In this part I wanted to find out at which share of Zn replaced by Cd the band gap of Zn2BeTe3 (Imm2) reaches 1.440 eV, within 0.040 eV. To answer this I ran calculations with PBEsol in the unnamed plane-wave code. My calculations are limited to the settings 0, 25, 50, 75 and 100 %.

I started at 0 % and got 1.879 eV. The starting setting was already at the limit of the range, and the value was too high, so only one direction was left to search. The run with 50 % gave 1.544 eV. Using the last two runs for a linear estimate, I expected the target at roughly 66 %. At 75 %, the closest setting I had, the result was 1.355 eV. So the search ended here. The settings 50 % and 75 % are next to each other, and their results bracket 1.440 eV without either being close enough. I report 75 % as the closest, with 1.355 eV. Drawing a straight line between the two results, I estimate that the target would be reached at about 64 %.